**The biaxial strain in the (0001) plane at which WMo3Se4S4 (P3m1) reaches a given minimum direct gap**

We seek the biaxial strain in the (0001) plane at which WMo3Se4S4 (P3m1) has a minimum direct gap of 0.66 eV, to within 0.02 eV, and determine it with optB88-vdW calculations in CP2K. A word on the structures: they were relaxed with r2SCAN+D3(BJ) before the calculations reported here. Calculations are available only at the following settings: -2, -1, 0, +1 and +2 %.

A first calculation at 0 % yields 0.87 eV. That lies above the target, but from one point we cannot yet tell the direction. A second run at -2 % gives 1.13 eV.

A linear estimate from the last two runs places the target near +1.6 %. We take the nearest available setting, +2 %, and obtain 0.65 eV. That is within the tolerance, and the search stops here.